Target: a density of 3.017 g/cm³ ± 0.007 g/cm³ for SrAl2Si2 (P-3m1). Setting varied: pressure. Method: AM05, run in SIESTA. The accessible settings are limited to 0, 1, 2 and 3 GPa.

The first run, at 2 GPa, gives 3.060 g/cm³.

So far the value is too high, and pressure raises the density. Hence the next run uses 1 GPa. Result: 3.015 g/cm³. The target 3.017 g/cm³ is met within the tolerance, and the search ends.